The biaxial strain in the (001) plane is sought at which the minimum direct gap of LiGeBO4 (I-4) comes to 4.93 eV, to within 0.01 eV. Runs use PBEsol with CP2K. The entries for this crystal cover -0.8, 0, +0.8 and +1.6 % and no other settings.

Starting at +0.8 %, the run gives 4.98 eV.

Too high so far. A second run at 0 % fixes the direction and gives 5.03 eV.

Drawing a straight line through the last two runs puts the target near +1.60 %. The closest available setting is +1.6 %, which gives 4.94 eV.

This is within the tolerance of the target, and the search ends after three runs.